## Finding the biaxial strain in the (10-10) plane that sets the in-plane stress of LiNbO2 (P6_3/mmc)

This search looks for the biaxial strain in the (10-10) plane at which the in-plane stress of LiNbO2 (P6_3/mmc) comes to 3.7 GPa, within 0.8 GPa. Each run uses HSE06 in the unnamed code. Only the values -2, -1, +1 and +2 % can be sampled in the calculations.

The starting point is -1 %. It gives -4.0 GPa. The value is too low at this point. We moved to +2 %, since more stretching needs more tensile stress. The new value is 6.8 GPa.

A straight line through the last two runs reaches the target at about +1.1 %. The nearest available setting is +1 %, which gives 3.6 GPa. The value is within the tolerance. No further runs are needed. The search took three runs.